Dependence of the band gap of Li3SbS3 (R-3) on biaxial strain in the (0001) plane

Calculations with HSE06 in VASP are used to find the biaxial strain in the (0001) plane at which Li3SbS3 (R-3) attains a band gap of 2.777 eV, to within 0.010 eV. All structures had been relaxed with r2SCAN prior to the calculations reported here. Calculations are available only at the settings -2, -1, 0, +1 and +2 %.

The opening run is made at 0 % and gives 2.720 eV. The result lies below the target. Since one run alone does not indicate the direction, a second run follows at −1 %, giving 2.650 eV.

The last two runs, joined by a straight line, point to roughly +0.8 %. At +1 %, the closest setting that can be used, the result is 2.777 eV. This value lies within the tolerance of the target, so the search stops here.